Locating a prescribed minimum direct gap within crystals that contain lanthanum

Among 14 crystals that contain lanthanum, one with a minimum direct gap of 7.498 eV, within 0.100 eV, is wanted. Calculations with SCAN in VASP treat one candidate at a time. For each candidate, the formation energy is already known from previous calculations. The table below shows these values.

```
candidate           formation energy (eV/atom)
LaLuO3 (P3m1)                           -3.841
LaCl3 (Fm-3m)                           -2.456
LaMgAlO4 (I4mm)                         -2.784
LaTiAlGeO6 (F-43m)                      -2.977
LaLuF6 (P2/m)                           -4.395
LaScF6 (P2/m)                           -4.225
LaLuO3 (R-3c)                           -3.825
LaLuMgO4 (I4mm)                         -3.440
La2ScAlO6 (R-3)                         -3.816
KLaZr2O6 (Amm2)                         -3.581
LaScAl2O6 (P-3m1)                       -3.467
LaNbO4 (Cmmm)                           -3.239
LaTiAlPbO6 (F-43m)                      -3.147
LaYO3 (P3m1)                            -3.839
```

Among crystals that contain lanthanum, a higher formation energy has in earlier results mostly gone together with a smaller minimum direct gap. The search draws on this tendency. Starting with LaLuO3 (R-3c), we obtain 4.478 eV. The next candidate, LaLuF6, has a lower formation energy of -4.395 eV/atom, since the last result was too low. It gives 7.547 eV. The result falls within the tolerance around the target. This crystal is therefore the one looked for, found after two runs.